Out of 11 crystals of two elements, we want one whose volume per atom comes to 12.59 Å³, with a tolerance of 1.00 Å³. The volume per atom is computed with PBE in the unnamed code, one candidate after another. Before starting, here is the mean atomic mass of every candidate, taken as known.

```
candidate         mean atomic mass (u)
Cd3F2 (R-3c)                        75
Sn4H (P-43m)                        95
LaF5 (P-6m2)                        39
K3H (I4/mmm)                        30
BiTe (rock salt)                   168
Sc3Re (P6/mmm)                      80
Y2Ga (Pn-3m)                        83
Cd5S (I4/mcm)                       99
Al5H (P4mm)                         23
CaB2 (P6/mmm)                       21
Be3S2 (R-3m)                        18
```

For crystals of two elements, earlier results suggest that the mean atomic mass and the volume per atom rise together: a higher mean atomic mass mostly means a larger volume per atom. The choice of candidate follows this rule. First we calculate Cd3F2 and get 19.90 Å³. That is too high, so we move to a crystal with a lower mean atomic mass: LaF5, at 39 u. It gives 16.55 Å³. The value is above the target, so we go to a lower mean atomic mass. Al5H, with 23 u, gives 17.11 Å³. The result for Al5H breaks the rule of thumb, a reminder that the mean atomic mass is not the only factor. The search continues. Since the result is too high, the next candidate should have a lower mean atomic mass. We take Be3S2 (18 u) and get 12.44 Å³. This is the crystal we were looking for, so the search stops here.